The task is to find the strain along [010] under uniaxial stress that brings the minimum direct gap of HfO2 (Pca2_1) to 7.26 eV, within 0.01 eV. Each run is a calculation with DD-RSH-CAM in VASP 6.6.1. The geometries were not relaxed with the same method. They had been relaxed with r2SCAN in advance. Calculations are available only at the following settings: -3, -2, -1 and 0 %.

The search starts at 0 %, which gives 7.30 eV.

The value from the first run is too high. That run used the outermost setting, so nothing lies further in that direction. We therefore turn to -1 %, and obtain 7.26 eV.

The result is close enough to 7.26 eV. The search is complete after two runs.